Finding the pressure that gives InGeBiTe4 (I-4m2) a chosen density

Our task is to find the pressure that brings the density of InGeBiTe4 (I-4m2) to 7.355 g/cm³, within 0.050 g/cm³. Each trial is a calculation with MACE-MPA-0, run in MACE 0.3.16. The choice is restricted. Runs are possible at 0, 2, 4, 6 and 8 GPa, and not at values in between.

Our first run is at 0 GPa. It yields 6.515 g/cm³.

Here the result is too low. Since pressure raises the density, we can tell where to look rather than guess. The next run uses 4 GPa, and it yields 7.111 g/cm³.

The last two runs define a straight line. It meets the target at about 5.6 GPa, so we take the nearest setting, 6 GPa. The result is 7.344 g/cm³.

This is within the tolerance of the target, so the search ends after three runs.